# Crystals of space group I4/mmm screened for a given elastic constant C11

Calculations with PBE in the unnamed code were run one candidate at a time to find which of 11 crystals of space group I4/mmm had an elastic constant C11 of 326.24 GPa, within 10.00 GPa. The table below gives the volume per atom for each candidate, taken from calculations made earlier.

```
candidate,volume per atom (Å³)
Y2ScAlN4,12.75
LiAgS,23.09
TaW3Si8,13.92
Sc3InN4,11.89
In4Cu,23.60
Al2Pt,15.35
K3Na2Br5,33.97
HfAl3,17.19
Y2Sc3N5,12.90
Sc3GaN4,11.14
Sr4Hf3O10,14.82
```

The choice of the next candidate followed earlier results for crystals of space group I4/mmm, in which a larger volume per atom was mostly accompanied by a lower elastic constant C11.

The calculation for the first candidate, Y2ScAlN4, gave 315.89 GPa. The result was below the target, and we moved to a smaller volume per atom with Sc3InN4 (11.89 Å³), which gave 331.21 GPa. That result matched 326.24 GPa within the tolerance, so the search stopped after two runs.